To find where the volume per atom of Al2GaInO6 (P-3m1) comes to 10.08 Å³, within 0.01 Å³, we vary the strain along [0001] under uniaxial stress and calculate each setting with LDA in VASP 6.6.1. Each candidate setting must come from this list: 0, +0.75, +1.5 and +2.25 %.

The first run, at +2.25 %, gives 10.13 Å³. So far the result is too high, and physics points the way: stretching a crystal usually gives it more volume. The search therefore tries +1.5 % and obtains 10.09 Å³. That is within the tolerance, so the search stops here.